Which of 11 crystals that contain phosphorus has a minimum direct gap of 1.486 eV, within 0.090 eV? Candidates are calculated one by one, using G0W0@PBE in VASP. All structures were first relaxed at the PBEsol level. The candidates and their known mean atomic masses are listed below.

```
candidate  structure  mean atomic mass (u)
BaLiP          P-62m                 58.41
Al2B2PN3        P3m1                 18.57
NaLi5P2         P3m1                 14.95
Ga2SbP         P-4m2                 73.05
B2AsP           P3m1                 31.88
Ga3SbAsP        Imm2                 72.80
AlGaAsP         Pmm2                 50.65
Al4GaInP6       C222                 39.86
Al3Sb2P        I-4m2                 59.24
NaLiAsPN4        I-4                 23.98
Al5InP6         Pmm2                 36.30
```

Among crystals that contain phosphorus, a higher mean atomic mass has generally gone with a smaller minimum direct gap in earlier results, and the search is steered accordingly.

The first candidate is NaLi5P2, with a minimum direct gap of 2.531 eV. Since the value is too high, the search moves to a higher mean atomic mass and takes B2AsP (31.88 u), which yields 3.232 eV. B2AsP departs from the rule of thumb, its result lying further from the target, so the mean atomic mass alone is an imperfect guide. Being too high, this points towards a higher mean atomic mass. The candidate BaLiP, with a mean atomic mass of 58.41 u, gives 1.420 eV. This crystal meets the requirement, and no further candidates need checking.